# Finding a crystal with a given density of states near the Fermi level among crystals that contain hafnium

Here it is shown how one of 16 crystals that contain hafnium can be found with a density of states near the Fermi level within 0.030 states/eV per atom of 0.396 states/eV per atom. Each calculation is made with optB88-vdW in SIESTA and covers a single candidate. For the relaxation of the crystal structures, which was done before these calculations, r2SCAN had been used.

Each candidate has a known mean atomic mass, and these values are listed in the following table.

| candidate | structure | mean atomic mass (u) |
|---|---|---|
| ZrHf5C2 | C2 | 126.0 |
| Hf2N | rutile | 123.7 |
| ZrHf5N2 | C2 | 126.5 |
| ZrHf5O2 | C2 | 127.0 |
| HfTaSi | Ima2 | 129.2 |
| HfTaC | P3m1 | 123.8 |
| HfTi3CN3 | R3m | 47.0 |
| Zr3HfC4 | Pm-3m | 62.5 |
| Hf3Ge2 | P4/mbm | 136.1 |
| Hf4CN | Cmmm | 123.3 |
| HfNbC | R3m | 94.5 |
| HfTi2CN2 | P-3m1 | 52.4 |
| HfTiCrN3 | Imm2 | 53.4 |
| Hf3TiN4 | Pm-3m | 79.9 |
| HfTiWSi6 | P2 | 64.3 |
| ZrHfC2 | Pmmn | 73.4 |

From earlier results it is known that, for crystals that contain hafnium, the density of states near the Fermi level is mostly higher when the mean atomic mass is higher. This rule, which is limited to crystals that contain hafnium, is followed here.

The first candidate is Zr3HfC4, for which a density of states near the Fermi level of 0.130 states/eV per atom is obtained.

This result is too low, so a crystal with a higher mean atomic mass is chosen next: HfNbC, whose mean atomic mass is 94.5 u. It gives 0.671 states/eV per atom.

If a straight line is drawn through the last two results, the target is expected at a mean atomic mass of about 78.2 u. The closest candidate left is Hf3TiN4 (79.9 u), for which 0.375 states/eV per atom is obtained.

The crystal that was sought has thus been found.